Problem: from 13 crystals of three elements, find a crystal with an estimated Vickers hardness of 3.2 GPa (tolerance 0.2 GPa). The estimated Vickers hardness is computed with MACE-MPA-0 in MACE for one candidate at a time. For each candidate, the table lists the volume per atom obtained in earlier calculations.

| candidate | structure | volume per atom (Å³) |
|---|---|---|
| Si4Ge7Sn3 | R3m | 24.764 |
| Ga4InP5 | R3m | 22.044 |
| In5P3N2 | R3m | 21.931 |
| In5Sb2P3 | Cm | 29.997 |
| Si5CN8 | R-3m | 8.264 |
| In4As3N | P-43m | 25.407 |
| Si10GeSn | Pm | 21.800 |
| Ga4Sb3As | P-43m | 28.285 |
| Ga5As2P3 | R3m | 21.948 |
| Al3P2N | Imm2 | 16.741 |
| Al2AsP | P-4m2 | 21.942 |
| GaInSb2 | Pmn2_1 | 32.803 |
| Ga3AsP2 | I-4m2 | 21.766 |

For crystals of three elements, earlier results suggest that a larger volume per atom usually comes with a lower estimated Vickers hardness, so the choice follows that trend.

1. For Ga4Sb3As, chosen first, the result is 4.0 GPa.
2. The last value is too high. Choosing a larger volume per atom leads to In5Sb2P3, with a volume per atom of 29.997 Å³, which gives 3.2 GPa.

Since this value is within the tolerance of the target, the crystal is the one sought, found after two runs.